We look for a crystal among 8 crystals of two elements whose maximum zone-centre phonon frequency without LO shift is 344.6 cm⁻¹, to within 5.0 cm⁻¹. Each candidate is calculated in turn, using PBEsol in the unnamed code. The known mean atomic mass of each candidate is given in the following table.

\begin{tabular}{lrr}
\hline
candidate & structure & mean atomic mass (u) \\
\hline
ScRu & CsCl type & 73 \\
Fe3Pd & Cu3Au type & 68 \\
Ti3Al & P6\_3/mmc & 43 \\
Nb2W3 & I4/mmm & 147 \\
InAu2 & I4/mcm & 170 \\
WO3 & P-42\_1m & 58 \\
NiSn & NiAs type & 89 \\
Li2Se & antifluorite & 31 \\
\hline
\end{tabular}

The choice of candidates follows a trend seen in earlier results for crystals of two elements. In these, a higher mean atomic mass usually comes with a lower maximum zone-centre phonon frequency without LO shift.

Candidate one is ScRu. Its calculated maximum zone-centre phonon frequency without LO shift is 218.3 cm⁻¹. Too low, so we move to a lower mean atomic mass. The candidate is WO3, at 58 u. The calculation yields 1037.7 cm⁻¹. From a linear estimate through the last two points, the target lies at a mean atomic mass of about 71 u. Fe3Pd, at 68 u, comes closest and returns 291.4 cm⁻¹. After three runs, the screening stops without a suitable crystal. The wanted mean atomic mass should lie between 58 u and 68 u, given the results and the rule that guided the search. No candidate left to try falls inside this window. The nearest value came from Fe3Pd, with 291.4 cm⁻¹.